The task is to find the pressure at which Co4Si3Ge (R3) has a lattice parameter c of 7.721 Å, allowing a deviation of 0.005 Å. To do so, we perform calculations with r2SCAN in GPAW. The calculations can be carried out only at the following settings: 0, 2.5, 5 and 7.5 GPa.

At 0 GPa, the calculated value is 7.732 Å. Our result is too high, and we use what is known to decide the next step. As pressure usually shortens the lattice parameters, the appropriate setting is 2.5 GPa. With it we obtain 7.705 Å. No available setting gives a result within the tolerance. The neighbouring settings 0 GPa and 2.5 GPa give results on either side of the target of 7.721 Å, yet both miss it. Of these, 0 GPa comes closest, with 7.732 Å. Interpolating linearly between them, we would expect the target at about 1.0 GPa.